Problem: determine the strain along [001] under uniaxial stress that gives LaYAl2O6 (P4/mmm) a volume per atom of 10.631 Å³ ± 0.007 Å³. Method: SevenNet-l3i5, as run in SevenNet 0.13.0. The setting can take only the values -1.6, -0.8, 0, +0.8 and +1.6 %, and each run uses one of these.

At 0 %, the starting point, the result is 10.682 Å³. So far the value is too high. It is known that stretching a crystal usually gives it more volume. The search therefore moves to −0.8 %, with the result 10.647 Å³.

The value moved toward the target without reaching it, so we continue to −1.6 %. The result is 10.613 Å³. Thus no setting qualifies. The target of 10.631 Å³ is bracketed by −1.6 % and −0.8 %, adjacent in the list of settings, and both fall outside the tolerance. Closest: −0.8 %, with 10.647 Å³. Linear interpolation between the two results: about −1.18 %.